This page records a search for the share of Sb replaced by As that brings the volume per atom of In4Sb3P (Pmm2) to 30.3 Å³ (tolerance 0.2 Å³), using PET-OMat-S in UPET. I have 0, 33.3, 66.7 and 100 % to choose from when setting up runs, and nothing in between.

I started at 33.3 %, which gives 32.0 Å³.

Since the result is too high and I could not yet tell which way to move, I tried 0 %: 33.8 Å³.

Drawing a straight line through the last two results puts the target near 65 %. So next is 66.7 %, giving 30.4 Å³.

This lies within the tolerance, which ends the search after three runs.